The task is to identify which of 14 crystals of four elements has a band gap of 4.117 eV, within 0.200 eV. The band gap is calculated with TASK in GPAW, one candidate at a time. Prior to these calculations, all structures were relaxed with PBEsol.

The candidates are listed below together with their mean atomic mass, which is known beforehand.

| candidate | mean atomic mass (u) |
|---|---|
| ZrHfTi2O8 (C222) | 41.1 |
| Zn2Cd2TeSe3 (P3m1) | 90.0 |
| KLaTiO4 (P4/nmm) | 41.4 |
| Sc2AsPO8 (I-4m2) | 27.0 |
| Zr2SiGeO8 (I-4) | 34.3 |
| MgCd2SeS2 (Imm2) | 65.4 |
| Y2CoAgBi2 (R3m) | 127.1 |
| Ba2ZrTiO6 (Fm-3m) | 51.0 |
| In3AuP2Te2 (P-4m2) | 107.3 |
| YScInN3 (Imm2) | 48.5 |
| Sr2TiSnO6 (I4/m) | 43.8 |
| KLiCdTe2 (I-4m2) | 82.7 |
| Sr2HfTiO6 (P4/mmm) | 49.8 |
| Cd2WMoO8 (P2) | 52.7 |

In earlier results for crystals of four elements, the crystals with a higher mean atomic mass mostly have a smaller band gap. The search makes use of this.

Ba2ZrTiO6 is calculated first. Its band gap is 3.280 eV. This is too low, so a crystal with a lower mean atomic mass is taken next. The choice is Zr2SiGeO8, with a mean atomic mass of 34.3 u, and it gives 5.418 eV. Drawing a straight line through the two most recent results, one expects the target at a mean atomic mass of roughly 44.5 u. Among those left, Sr2TiSnO6 (43.8 u) is nearest, and its result is 4.033 eV. This result matches the target within the tolerance, so the crystal is the one being looked for. The search required three runs.